I ask which of 16 films with (001) faces that contain tungsten has a surface energy of 2.23 J/m², within 0.10 J/m², and calculate the surface energy for one candidate at a time with PBE in Quantum ESPRESSO 7.5.

I list the mean nearest-neighbour distance of each candidate as found in earlier calculations.

| candidate | crystal structure | film | mean nearest-neighbour distance (Å) |
|---|---|---|---|
| GaW4S8(001) | F-43m | 9.8 Å | 2.34 |
| W2Mo(001) | Fmmm | 6.7 Å | 2.69 |
| TiWO4(001) | P2_1/c | 5.0 Å | 1.88 |
| WO2(001) | rutile | 5.4 Å | 1.92 |
| WMo2(001) | Fmmm | 6.7 Å | 2.68 |
| Al12W(001) | Im-3 | 11.4 Å | 2.70 |
| WSBr(001) | F-43m | 15.1 Å | 2.49 |
| ZnWO4(001) | P2/c | 7.5 Å | 1.84 |
| PtW(001) | Pmma | 10.0 Å | 2.73 |
| NbW(001) | Cmme | 9.2 Å | 2.75 |
| WSiGe(001) | Cmcm | 11.6 Å | 2.57 |
| WSi2(001) | I4/mmm | 3.9 Å | 2.53 |
| W2MoSi6(001) | C222 | 6.6 Å | 2.54 |
| W(001) | bcc | 11.2 Å | 2.70 |
| BaWO4(001) | I4_1/a | 9.7 Å | 1.96 |
| CaWO4(001) | I4_1/a | 5.8 Å | 1.89 |

Earlier results for films with (001) faces that contain tungsten show that those with a larger mean nearest-neighbour distance mostly have a higher surface energy, and I use this to guide the choice.

A first calculation, for WSBr(001), gives a surface energy of 0.25 J/m². That is too low, so I turn to a crystal with a larger mean nearest-neighbour distance: PtW(001), whose mean nearest-neighbour distance is 2.73 Å. It gives 2.21 J/m². So this is the crystal the search was meant to find.